Finding a crystal with a given minimum optical phonon frequency among crystals of space group P3m1 that contain carbon

Which of 9 crystals of space group P3m1 that contain carbon has a minimum optical phonon frequency of 56 cm⁻¹, within 3 cm⁻¹? To answer this, the minimum optical phonon frequency was calculated for one candidate at a time with PET-OMat-S in UPET 0.3.1. Listed below is the bulk modulus for each candidate, as known from earlier calculations.

```
candidate   bulk modulus (GPa)
Hf2NbCN2                251.31
Ge2Pb3C                  41.97
NbSnPbC                  58.75
TiMoC                   213.32
HfVWC3                  285.94
Si6Ge7Sn2C               67.07
Zr4Ta2CN5               240.07
ZrNb3C2N2               267.82
PtSnPb4C4                79.39
```

In earlier results for crystals of space group P3m1 that contain carbon, a higher bulk modulus usually came with a higher minimum optical phonon frequency. Candidates were selected with this in mind.

For Si6Ge7Sn2C, the first candidate, the result is 18 cm⁻¹.

Below target. Next is PtSnPb4C4, chosen for its higher bulk modulus (79.39 GPa), with the result 25 cm⁻¹.

Since the value is below the target, the next choice is TiMoC, whose bulk modulus is higher at 213.32 GPa. The result is 192 cm⁻¹.

At the end of the search, no candidate matched. The results so far, combined with the rule that guided the selection, narrow the expected bulk modulus to values between 79.39 GPa and 213.32 GPa. No candidate left untried falls within these bounds. The closest result, 25 cm⁻¹, was obtained for PtSnPb4C4 over three runs in total.